The question here is at which pressure the density of LiGe2BiO6 (P4/mmm) reaches 7.18 g/cm³, to within 0.02 g/cm³. We answer it with PBE calculations in VASP. Only the settings 0, 3, 6, 9 and 12 GPa are available for runs.

The search begins with a run at 0 GPa, giving 6.94 g/cm³. The value so far is too low. Since pressure raises the density, the next run moves to 3 GPa, which gives 7.06 g/cm³. A straight line through the last two runs reaches the target at about 6.0 GPa. The nearest available setting is 6 GPa, which gives 7.17 g/cm³. The result lies within the tolerance, which ends the search after three runs.